To find the pressure at which In4Ni7Au (P-6m2) has a lattice parameter a of 4.301 Å (within 0.007 Å), I ran a series of MACE-MPA-0 calculations in MACE. Runs are possible at 0, 4, 8, 12 and 16 GPa and at no other settings.

At 0 GPa, the calculation gives 4.407 Å. Because pressure usually shortens the lattice parameters, and the current value is too high, the appropriate next step is 8 GPa. The run there gives 4.333 Å.

A straight line through the last two runs reaches the target at about 11.5 GPa. The nearest available setting is 12 GPa, which gave 4.303 Å. This agrees with 4.301 Å within the tolerance, so no further runs are needed.